# Searching crystals of space group R-3c for a target minimum direct gap

This search goes through 10 crystals of space group R-3c until one reaches a minimum direct gap of 2.301 eV within 0.090 eV. Calculations use PBE in Quantum ESPRESSO 7.5, one candidate at a time. The crystal structures were relaxed beforehand with PBEsol. Known values of the mean atomic mass for the candidates:

| candidate | mean atomic mass (u) |
|---|---|
| AlGaO3 | 28.94 |
| Ca4PtO6 | 41.04 |
| LaGaO3 | 51.33 |
| In2O3 | 55.53 |
| LaAlO3 | 42.78 |
| Ba4PtO6 | 76.40 |
| Sr4PtO6 | 58.32 |
| LiTaO3 | 47.18 |
| NaNO3 | 17.00 |
| AlBO3 | 17.16 |

Previous results for crystals of space group R-3c show mean atomic mass and minimum direct gap moving in opposite directions in most cases, with a higher mean atomic mass usually paired with a smaller minimum direct gap. This guides the selection. First, AlBO3 is calculated, giving a minimum direct gap of 6.037 eV. Too high. The next candidate, Ba4PtO6, has a higher mean atomic mass of 76.40 u and gives 1.920 eV. The result is below the target. We move to a lower mean atomic mass and try Sr4PtO6 (58.32 u), which gives 2.264 eV. This is the crystal the search was looking for.